# Selecting from crystals of space group I-42m that contain sulfur by density

Among 13 crystals of space group I-42m that contain sulfur, which one has a density of 4.862 g/cm³ (within 0.100 g/cm³)? We compute candidates singly with SevenNet-l3i5 in SevenNet. We start from the known mean atomic mass of all candidates:

```
candidate  mean atomic mass (u)
Zr3HfS8                      59
HfSn3S8                      66
Zn4TeSe2S                    72
FeCu2GeS4                    48
Al4CSN2                      23
HfCu2HgS4                    79
SrCdPb2S6                    81
Hg4TeS3                     128
Cu3SbS4                      55
KNa2SbS4                     42
Cu2HgGeS4                    66
Cu2HgSnS4                    72
Hf3NbS8                      74
```

Among crystals of space group I-42m that contain sulfur, a higher mean atomic mass mostly goes with a higher density, according to earlier results. This guides our choice of candidates. First we compute Al4CSN2 and find a density of 2.937 g/cm³. The value lies below the target, so the next candidate has a higher mean atomic mass: Zr3HfS8 at 59 u, giving 4.629 g/cm³. The result falls short of the target. Next comes HfSn3S8, whose mean atomic mass is higher at 66 u, and it yields 4.922 g/cm³. With this the target 4.862 g/cm³ is reached, and this crystal is our answer. The search uses three runs.